At which pressure does SrTe (rock salt) reach a Debye temperature of 220.0 K, within 0.5 K? We settle this with PBEsol calculations done in Quantum ESPRESSO. Only the settings 0, 0.5, 1 and 2 GPa are available for runs.

Our first calculation was done at 0 GPa. It gives 210.8 K. The first run already used the setting at the end of the range, and its value came out too low. Only settings on one side remain, so the next run used 1 GPa, which gave 215.6 K. A straight line through the last two runs reaches the target at about 1.92 GPa. The nearest setting available is 2 GPa, and it gives 219.9 K. That result falls inside the tolerance, and the search ends after three runs.